## Setting the density of states near the Fermi level of Zr2Ni (I4/mcm) by adjustment of biaxial strain in the (001) plane

For Zr2Ni (I4/mcm), the biaxial strain in the (001) plane is varied until the calculated density of states near the Fermi level equals 1.048 states/eV per atom within 0.006 states/eV per atom. All runs use WC in FLEUR. The calculations were performed on structures that had been relaxed beforehand with PBE. Only the following settings can be evaluated: -1.6, -0.8, 0, +0.8 and +1.6 %.

The first run, at 0 %, gives 1.098 states/eV per atom. With the value too high and only one run available, the correct direction is unknown. A run at +0.8 % gives 1.129 states/eV per atom. A straight line through the last two runs reaches the target at about −1.29 %. The nearest available setting is −1.6 %, which gives 1.044 states/eV per atom. This meets the tolerance, and the search is complete after three runs.